Rh6GePb (P-6m2): solving for the biaxial strain in the (0001) plane that yields a given density

The question here is at which biaxial strain in the (0001) plane the density of Rh6GePb (P-6m2) reaches 12.008 g/cm³, within 0.030 g/cm³. We answer it with PBE calculations in Quantum ESPRESSO. Only the following settings are available for runs: -1.2, 0, +1.2 and +2.4 %.

The first run, at -1.2 %, gives 12.377 g/cm³. The result so far is too high. Since stretching a crystal usually lowers its density, the next run moves to 0 %, which gives 12.194 g/cm³. The last two results, joined by a straight line, point to about +1.2 %. Running at the nearest available setting, +1.2 %, gives 12.021 g/cm³. The result falls within the tolerance, which completes the search.